The task was to find the biaxial strain in the (001) plane that brought the density of SrTiO3 (cubic perovskite) to 5.24 g/cm³, within 0.01 g/cm³. Calculations were done with PET-OMAD-S in UPET. The available runs covered -1.6, -0.8, 0, +0.8 and +1.6 % and no other settings.

At 0 %, the first result was 5.18 g/cm³. Because stretching a crystal usually lowers its density, and the value so far was too low, we moved to -1.6 %. It gave 5.29 g/cm³.

Following a straight line through the previous two runs to about -0.87 %, we ran at the nearest setting, -0.8 %, and obtained 5.24 g/cm³. That result lay close enough to the target of 5.24 g/cm³, so no further runs were made.